My aim is a crystal among 9 crystals of four elements with an estimated Vickers hardness of 2.98 GPa, give or take 0.30 GPa. I run MACE-MPA-0 calculations in MACE for one candidate after another.

Earlier calculations already provide the mean nearest-neighbour distance of each candidate. I list these values here.

| candidate | structure | mean nearest-neighbour distance (Å) |
|---|---|---|
| Si7GeSnC7 | R3m | 1.96 |
| B4SbAsP2 | Cm | 2.03 |
| GaIn3As2N2 | P3m1 | 2.29 |
| AlGa5SbAs5 | P3m1 | 2.50 |
| AlGa2SbAs2 | I-4m2 | 2.52 |
| Al2Ga4SbAs5 | P3m1 | 2.50 |
| GaIn2As2P | P3m1 | 2.55 |
| GaIn4Sb4As | Cm | 2.73 |
| Al2Ga3InSb6 | P3m1 | 2.70 |

To choose the next candidate, I relied on earlier results for crystals of four elements: in these, a larger mean nearest-neighbour distance mostly comes with a lower estimated Vickers hardness. I started with Al2Ga4SbAs5. Its estimated Vickers hardness comes out as 4.59 GPa. Since the result is too high, I moved to Al2Ga3InSb6, whose mean nearest-neighbour distance is larger at 2.70 Å. The result is 3.56 GPa. The value is above the target. I therefore chose GaIn4Sb4As, with its larger mean nearest-neighbour distance of 2.73 Å, and got 2.89 GPa. I therefore ended the search here, since this is the crystal I set out to find.